This search looks for a mean nearest-neighbour distance of 2.4371 Å, within 0.0200 Å, among 9 crystals of three elements. Each candidate is calculated in turn with PET-MAD-S 1.6 in UPET. The mean atomic mass is already known for every candidate, as listed below.

```
candidate     structure  mean atomic mass (u)
Al2InN3           P-3m1                 35.13
Ga2Pt6Ge            P-6                153.62
TaMo2N3        P6_3/mmc                 69.15
K2CO3          P6_3/mcm                 23.03
Cd5TeS4           I-4m2                 81.79
LaNbS4             C2/c                 60.01
InPd5As          P4/mmm                103.12
InIrAs     half-Heusler                127.32
BaIF             P4/nmm                 94.41
```

Earlier results for crystals of three elements show that a higher mean atomic mass mostly goes with a larger mean nearest-neighbour distance. This trend guides the choice of candidates.

Our first candidate, Ga2Pt6Ge, yields 2.4912 Å. Since the value is above the target, we try InIrAs, with a lower mean atomic mass of 127.32 u. This gives 2.6743 Å. Contrary to the trend, InIrAs takes us further from the target. This shows that the mean atomic mass does not decide everything. We continue. Since the value is above the target, we try InPd5As, with a lower mean atomic mass of 103.12 u. This gives 2.5930 Å. Fitting a straight line to the last two results gives a mean atomic mass of about 56.71 u. Of the candidates left, LaNbS4 lies closest with 60.01 u. The calculation returns 2.4482 Å. It matches 2.4371 Å within the tolerance. The search ends after four runs.